Setting the density of MgAg (CsCl type) by means of the biaxial strain in the (110) plane

To find the biaxial strain in the (110) plane that gives MgAg (CsCl type) a density of 6.013 g/cm³ within 0.009 g/cm³, I ran a series of r2SCAN calculations with the unnamed code. I could run the calculations only at the following settings: 0, +0.8, +1.6 and +2.4 %.

The starting point was 0 %, where the value came out as 6.082 g/cm³. It is known that stretching a crystal usually lowers its density. Because the current value was too high, this pointed to +1.6 % as the next setting, and the run there gave 5.957 g/cm³. From a straight line through the previous two runs, I estimated about +0.88 %. The nearest setting available was +0.8 %, where the value came out as 6.018 g/cm³. This is within the tolerance, so the search ended there after three runs.